### Matching the mean nearest-neighbour distance of MgSn3 (P6_3/mmc) to a target through the strain along [0001] under uniaxial stress

Using UPET 0.3.1 and PET-MAD-S 1.6, we sought the strain along [0001] under uniaxial stress at which the mean nearest-neighbour distance of MgSn3 (P6_3/mmc) comes to 3.2337 Å, with a tolerance of 0.0006 Å. The calculations are limited to -1, -0.5, 0, +0.5 and +1 %.

The run at 0 % comes first and gives 3.2357 Å. This exceeds the target, but a single run cannot show the direction. At +1 %, the second run yields 3.2308 Å. A linear estimate from the last two runs puts the target at about +0.41 %, so we run the closest setting, +0.5 %, and get 3.2336 Å. The result is within tolerance, which ends the search after three runs.

All runs, in the order made:

| strain (%) | mean nearest-neighbour distance (Å) |
|---|---|
| 0 | 3.2357 |
| 1 | 3.2308 |
| 0.5 | 3.2336 |